The question was which of these 13 crystals of three elements has a maximum zone-centre phonon frequency without LO shift of 625 cm⁻¹, give or take 20 cm⁻¹. I ran the candidates one by one with r2SCAN in VASP.

Here is the mean nearest-neighbour distance of each candidate from earlier calculations.

| candidate | mean nearest-neighbour distance (Å) |
|---|---|
| InWO4 (Cmmm) | 1.984 |
| GaIn3P4 (Amm2) | 2.461 |
| Al4AsP3 (Amm2) | 2.379 |
| RbCaF3 (cubic perovskite) | 2.414 |
| K2PdF6 (Fm-3m) | 2.137 |
| Al2AsN (P4/mmm) | 2.357 |
| CaMn2Sb2 (P-3m1) | 2.822 |
| ScIn5N6 (P-4m2) | 2.152 |
| Rb3TeF (Pm-3m) | 2.992 |
| AlInBi2 (R3m) | 2.805 |
| AgBO2 (I-42d) | 1.727 |
| In3BN4 (P-43m) | 1.838 |
| AlGa3Sb4 (P3m1) | 2.659 |

Earlier results help here. For crystals of three elements, those with a larger mean nearest-neighbour distance mostly show a lower maximum zone-centre phonon frequency without LO shift. So the mean nearest-neighbour distance guides the search.

1. First up was Al4AsP3. The result was 432 cm⁻¹.
2. The result was below the target. So I went to a smaller mean nearest-neighbour distance and chose K2PdF6 (2.137 Å). That gave 608 cm⁻¹.

That matches 625 cm⁻¹ within the tolerance. This is the one. It took two runs.